## Which of the crystals of space group P-4m2 has the wanted band gap

Problem: which of 14 crystals of space group P-4m2 has a band gap of 2.71 eV, within 0.10 eV? The band gap is calculated with PBE0@PBE in GPAW, one candidate at a time. All structures come from an earlier relaxation with PBEsol, a different method.

Each candidate's mean atomic mass is listed here:

```json
[
  {"candidate": "ZrHfS4", "mean atomic mass (u)": 66.33},
  {"candidate": "YInN2", "mean atomic mass (u)": 57.94},
  {"candidate": "LaTaO4", "mean atomic mass (u)": 63.98},
  {"candidate": "YTaO4", "mean atomic mass (u)": 55.64},
  {"candidate": "NbInO4", "mean atomic mass (u)": 45.29},
  {"candidate": "Al2BiSb", "mean atomic mass (u)": 96.18},
  {"candidate": "Al2SbP", "mean atomic mass (u)": 51.67},
  {"candidate": "ZrHfO4", "mean atomic mass (u)": 55.62},
  {"candidate": "Al6AsP5", "mean atomic mass (u)": 32.64},
  {"candidate": "RbSrInP2", "mean atomic mass (u)": 69.97},
  {"candidate": "ZrHfSe4", "mean atomic mass (u)": 97.60},
  {"candidate": "Al3GaSb4", "mean atomic mass (u)": 79.71},
  {"candidate": "Al2AsP", "mean atomic mass (u)": 39.96},
  {"candidate": "Al3GaAs2N2", "mean atomic mass (u)": 41.07}
]
```

Earlier results for crystals of space group P-4m2 show that those with a higher mean atomic mass mostly have a smaller band gap. This guides the choice of the next candidate.

1. First comes Al2SbP. Its band gap is 1.83 eV.
2. Since the value is too low, the search moves to a lower mean atomic mass. The choice is Al3GaAs2N2 (41.07 u), which gives 2.00 eV.
3. To bring the value up, Al6AsP5 is taken next, since its mean atomic mass is lower (32.64 u). The result is 2.75 eV.

Match found. The search is complete after three runs.